Goal: find, among 8 single layers that contain nitrogen, one with an energy above the bulk of 0.257 J/m² (±0.005 J/m²). Each candidate is calculated in turn with MACE-MPA-0+D3(BJ) in MACE 0.3.16. Previous calculations provide the mean nearest-neighbour distance for each candidate, listed below.

| candidate | mean nearest-neighbour distance (Å) |
|---|---|
| Ga4N3Cl3 | 1.96 |
| HfTiN2Cl2 | 2.19 |
| ZrHfN2Cl2 | 2.34 |
| Ti2BrN2Cl | 2.18 |
| BiAsN2F2 | 1.84 |
| ZrTiI2N2 | 2.34 |
| ZrHf2TiBr4N4 | 2.28 |
| ZrBrN | 2.36 |

Earlier results for single layers that contain nitrogen show that a larger mean nearest-neighbour distance mostly goes with a lower energy above the bulk, which guides the choice here. BiAsN2F2 goes first and gives an energy above the bulk of 0.406 J/m². Too high. A larger mean nearest-neighbour distance should help, so ZrHf2TiBr4N4 (2.28 Å) comes next and yields 0.202 J/m². Joining the last two results by a straight line, the target falls at a mean nearest-neighbour distance of about 2.16 Å. Next is Ti2BrN2Cl, at 2.18 Å: 0.321 J/m². A linear estimate from the last two points gives a mean nearest-neighbour distance of about 2.23 Å. HfTiN2Cl2 (2.19 Å) is nearest and gives 0.288 J/m². The search stops here with no candidate found. Both the data so far and the guiding rule point to a mean nearest-neighbour distance between 2.19 Å and 2.28 Å. No untried crystal has one in that range. The closest after four runs was the value for HfTiN2Cl2, 0.288 J/m².